# Finding the thickness of a film with (010) faces that gives Ag2S (Cmcm) a chosen minimum direct gap

The goal is to find the thickness of a film with (010) faces that gives Ag2S (Cmcm) a minimum direct gap of 1.67 eV, within 0.02 eV. Calculations with r2SCAN in VASP 6.6.1 are used for this. The set of possible settings is 3.5, 6.9, 10.4 and 13.9 Å, and no others can be run.

I started at 6.9 Å. This gives 2.12 eV.

The first result is too high. It is not yet clear which way to go. To find out, a run at 3.5 Å follows. It gives 2.73 eV.

The last step went the wrong way. So the next run is at 10.4 Å, on the other side. It gives 1.72 eV.

The result is closer to the target, but not close enough. I continued in the same direction to 13.9 Å. There the result is 1.68 eV.

This meets the target of 1.67 eV. The answer is 13.9 Å, with 1.68 eV. It took four runs in total.

All runs are collected in the following table. They appear in the order in which they were done.

```json
[
  {"thickness (Å)": 6.9, "minimum direct gap (eV)": 2.12},
  {"thickness (Å)": 3.5, "minimum direct gap (eV)": 2.73},
  {"thickness (Å)": 10.4, "minimum direct gap (eV)": 1.72},
  {"thickness (Å)": 13.9, "minimum direct gap (eV)": 1.68}
]
```